For AuSn (NiAs type), the maximum zone-centre phonon frequency without LO shift depends on biaxial strain in the (11-20) plane. The aim is a value of 172.3 cm⁻¹, within 2.0 cm⁻¹. The calculations are done with PET-MAD-S 1.6 in UPET 0.3.1. The settings at which a calculation may be performed are restricted to -4.5, -3, -1.5 and 0 %.

The search begins at 0 %. There the value is 160.2 cm⁻¹. An end setting was tried first, and the value was too low. The remaining settings all lie on one side of it. Next comes -1.5 %, which gives 171.4 cm⁻¹. This is within the tolerance. The search ends here.